Which of 10 crystals of space group R3 has an effective hole mass of 1.1 mₑ, within 0.1 mₑ? We calculate the effective hole mass one candidate at a time with PBE in SIESTA 5.4.2. From earlier calculations, the band gap is already known for every candidate:

\begin{tabular}{lr}
\hline
candidate & band gap (eV) \\
\hline
TaNbAg2O6 & 1.9 \\
Li2HfWO6 & 3.0 \\
Na2TaNbSe6 & 0.7 \\
Al3GaIn4O12 & 2.1 \\
Y2ScAlO6 & 4.6 \\
Mg2Zn3CdO6 & 1.3 \\
NaLiHfWO6 & 2.7 \\
KLiTa2S6 & 0.9 \\
MgTiCdSnO6 & 2.3 \\
ZnCdSiGeO6 & 1.5 \\
\hline
\end{tabular}

Earlier results for crystals of space group R3 show that those with a larger band gap mostly have a larger effective hole mass, which helps choose where to look next. Our first calculation is for Li2HfWO6 and gives 2.3 mₑ. The value lies above the target, and KLiTa2S6, whose band gap of 0.9 eV is smaller, is tried next. The result is 1.1 mₑ. This crystal meets the requirement, which finishes the search after two runs.